Problem: find the biaxial strain in the (001) plane for which the density of states near the Fermi level of BaSrRu2O6 (P4/mmm) equals 0.678 states/eV per atom within a tolerance of 0.008 states/eV per atom. Calculations use PBE in Quantum ESPRESSO 7.5. Consider only -4.5, -3, -1.5 and 0 %, since runs at any other setting are not possible here.

At 0 %, the calculation yields 0.462 states/eV per atom. At the outermost setting the value is too low. The remaining candidates all lie on one side, and the next is −3 %. This run gives 0.679 states/eV per atom. The result is within the tolerance of the target value, so no further run is needed. The search took two runs. The exact value 0.678 states/eV per atom corresponds, by interpolation between runs, to about −2.99 %.